### Finding the biaxial strain in the (100) plane that gives ZnAgPt2 (Pmmm) a chosen volume per atom

At which biaxial strain in the (100) plane does the volume per atom of ZnAgPt2 (Pmmm) reach 15.813 Å³, to within 0.030 Å³? Calculations with optB88-vdW in SIESTA 5.4.2 are used to find out. Calculations can be run only at the following settings: -2, -1, 0, +1 and +2 %.

Starting at 0 %, we obtain 15.752 Å³. So far the result is too low. Given that stretching a crystal usually gives it more volume, the setting on the side indicated is +1 %, and it yields 15.910 Å³. No available setting meets the tolerance. The neighbouring settings 0 % and +1 % give results on either side of 15.813 Å³, and the closest is 0 %, at 15.752 Å³. Interpolating linearly between them, the target would be reached at roughly +0.4 %.